Using r2SCAN+D3(BJ) in VASP, we calculated the mean nearest-neighbour distance of one candidate at a time, looking among 9 crystals of space group P4/nmm that contain fluorine for a value of 2.591 Å within 0.010 Å. The known mean atomic mass of each candidate is given below.

| candidate | mean atomic mass (u) |
|---|---|
| BaCuSF | 63 |
| BaSnF4 | 55 |
| SrSbSe2F | 77 |
| SrBiS2F | 76 |
| BaCuSeF | 75 |
| CaPbF4 | 54 |
| SrPbF4 | 62 |
| BaPbF4 | 70 |
| BaCuTeF | 87 |

Earlier data on crystals of space group P4/nmm that contain fluorine showed a higher mean atomic mass mostly paired with a larger mean nearest-neighbour distance. The next candidate was chosen with this in mind.

A first run was made for BaCuSF, giving 2.506 Å.

The last value fell short of the target, so BaPbF4, with its higher mean atomic mass of 70 u, was calculated next, giving 2.379 Å.

The calculation for BaPbF4 moved the result away from the target. The rule of thumb had not held here, so mean atomic mass could not be the whole story, and we went on. Since the value was below the target, the search moved to a higher mean atomic mass with SrSbSe2F, at 77 u, which gave 2.587 Å.

The value was close enough to 2.591 Å, and the search stopped with this crystal.